# Screening crystals that contain oxygen for a specified maximum zone-centre phonon frequency without LO shift

The task is to find, among 10 crystals that contain oxygen, a crystal with a maximum zone-centre phonon frequency without LO shift of 712.1 cm⁻¹ within 20.0 cm⁻¹. We use SevenNet-0+D3(BJ) in SevenNet 0.13.0 and treat the candidates one by one.

The starting point is the mean nearest-neighbour distance of each candidate, which earlier calculations supply as follows.

```
candidate,mean nearest-neighbour distance (Å)
Li2HgGeO4 (C222_1),1.880
Cs3Na3Br2O2 (Fmmm),2.749
MgHg3O4 (Pm),2.121
Ba3ZrPb2O9 (P-3m1),2.303
BaCaTi2O6 (P4mm),2.068
KLaO2 (R-3m),2.553
Al2SbAsO8 (P222),1.802
ZrSnPb2O6 (Cm),2.122
ScAl2Cu3O6 (C2/m),1.885
YAlO3 (I4/mcm),1.971
```

The choice of the next candidate follows a trend seen in earlier results for crystals that contain oxygen: a larger mean nearest-neighbour distance mostly comes with a lower maximum zone-centre phonon frequency without LO shift. We take BaCaTi2O6 first and obtain a maximum zone-centre phonon frequency without LO shift of 805.8 cm⁻¹. The value lies above the target. We therefore choose Ba3ZrPb2O9, with a larger mean nearest-neighbour distance of 2.303 Å, and obtain 701.5 cm⁻¹. This is the crystal the search looks for, and the search ends after two runs.